The biaxial strain in the (0001) plane at which WMoSe4 (P-6m2) reaches a chosen density

The question is which biaxial strain in the (0001) plane gives WMoSe4 (P-6m2) a density of 8.061 g/cm³, to within 0.010 g/cm³, and it is answered by PBE+D3(BJ) calculations in GPAW 26.7.0. Here the available settings are 0, +0.75, +1.5 and +2.25 %, and results exist for no others.

The first run, at 0 %, gives 8.351 g/cm³. We know that stretching a crystal usually lowers its density. With the value so far too high, this tells us to continue with +0.75 %, and that run yields 8.251 g/cm³. A straight line through the last two runs reaches the target at about +2.17 %. The nearest available setting is +2.25 %, which gives 8.057 g/cm³. The result agrees with 8.061 g/cm³ to within the tolerance, and no further runs are needed.